Adjusting the mean nearest-neighbour distance of Ti2SiGe (C2/m) by varying the biaxial strain in the (001) plane

A search was made for the biaxial strain in the (001) plane at which the mean nearest-neighbour distance of Ti2SiGe (C2/m) equals 2.5876 Å to within 0.0030 Å, using PBEsol as implemented in VASP. Only the settings -3.6, -2.4, -1.2 and 0 % can be examined, as the runs are restricted to these values.

At 0 %, the initial run yields 2.6030 Å.

It is known that stretching a crystal usually moves its atoms apart. As the result so far was too high, the search continued with -2.4 %, yielding 2.5686 Å.

The straight line connecting the two latest results crosses the target at about -1.1 %, and the nearest available choice, -1.2 %, gives 2.5862 Å.

This lies within the tolerance, and the search ended there.